Tuning the density of CrMoCN (P-6m2) by pressure

The aim is to find the pressure at which CrMoCN (P-6m2) has a density of 8.078 g/cm³, to within 0.008 g/cm³. The runs use PBEsol in VASP 6.6.1. We can only run the calculations at 0, 2, 4 and 8 GPa.

The search opens with a run at 0 GPa, which gives 8.029 g/cm³. The value so far is too low. Since pressure raises the density, we move to 4 GPa, which gives 8.115 g/cm³.

A straight line through the last two runs reaches the target at about 2.3 GPa. The nearest available setting is 2 GPa, which gives 8.073 g/cm³. That is within the tolerance, and the search ends after three runs.